Reaching a set volume per atom in Ba2Sr2RuMoO8 (Amm2) by changing the biaxial strain in the (001) plane

The question is at which biaxial strain in the (001) plane the volume per atom of Ba2Sr2RuMoO8 (Amm2) reaches 14.663 Å³, within 0.040 Å³. We answer it with PBE calculations in the unnamed code. The settings we can actually compute are -2, -1, 0, +1 and +2 %, and no others.

At 0 % the result is 14.856 Å³.

The current value is too high, and stretching a crystal usually gives it more volume. So the next run uses -2 %. The result is 14.466 Å³.

Drawing a line through the last two points puts the target near -1.0 %. We take -1 %, the closest option, and get 14.660 Å³.

That lands within the tolerance around the target 14.663 Å³, and we stop.